**Finding the pressure that gives Ti2Cd2P3Cl3 (C2/m) its desired volume per atom**

Calculations with PBE+D3(BJ), performed in the unnamed plane-wave code, are used to locate the pressure at which Ti2Cd2P3Cl3 (C2/m) has a volume per atom of 19.01 Å³, within 0.10 Å³. Calculations are available only at the following settings: 0, 1.5, 3, 4.5 and 6 GPa.

Starting at 0 GPa gives a value of 20.36 Å³.
It is well established that pressure lowers the volume per atom. As the current result was too high, the setting 1.5 GPa was the sensible next choice, and it returned 19.61 Å³.
A straight line through the previous two results meets the target at approximately 2.7 GPa. Running at the nearest available setting, 3 GPa, gives 19.02 Å³.
That is close enough to the target of 19.01 Å³, so the search stops after three runs.